Picking out a crystal with the right density from crystals that contain aluminium

Here we search among 10 crystals that contain aluminium for a density of 7.719 g/cm³. A result within 0.200 g/cm³ counts as a match. We calculate the candidates one after another with MACE-MPA-0 in MACE 0.3.16.

The table below lists the mean atomic mass of each candidate, which is already known:

```
candidate	mean atomic mass (u)
Al2Ga2Sb3P (R3m)	73.7
Sc2AlGaO6 (P-6m2)	28.3
Al5Sb2AsP2 (C2)	51.5
AlGa3Sb2N2 (Cm)	63.5
MgAlAu2 (P6_3/mmc)	111.3
EuAl2GaPt (I4mm)	94.1
Al2B3N5 (Cm)	15.6
AlGa3As2P2 (Amm2)	56.0
ScAlInN3 (Imm2)	38.1
LaYAl2O6 (P4/mmm)	37.8
```

Earlier results for crystals that contain aluminium show that those with a higher mean atomic mass mostly have a higher density as well. We can use this to guide our choice among the candidates.

To begin, we calculate Al2Ga2Sb3P and obtain a density of 4.437 g/cm³. Since the value is too low, a crystal with a higher mean atomic mass is chosen next. This is MgAlAu2, with 111.3 u, and it gives 10.135 g/cm³. If we draw a straight line through the last two results, it reaches the target at a mean atomic mass of roughly 95.4 u. The closest remaining candidate is EuAl2GaPt (94.1 u), which gives 7.802 g/cm³. Because this result is within the tolerance, this crystal is the one we were looking for.